At which share of Ga replaced by In does the lattice parameter c of AlGa2Sb2As (Cm) come to 10.65 Å, within 0.02 Å? Calculations with MACE-MPA-0 in MACE answer this. The settings that can be run are 0, 25, 50, 75 and 100 %, and nothing in between.

The search begins at 50 %, which gives 10.41 Å. With the result below the target and only one run done, the direction is unclear. A run at 75 % gives 10.51 Å. Further along the same way, at 100 %, the result is 10.64 Å. With this, the result is within the tolerance and we stop after three runs.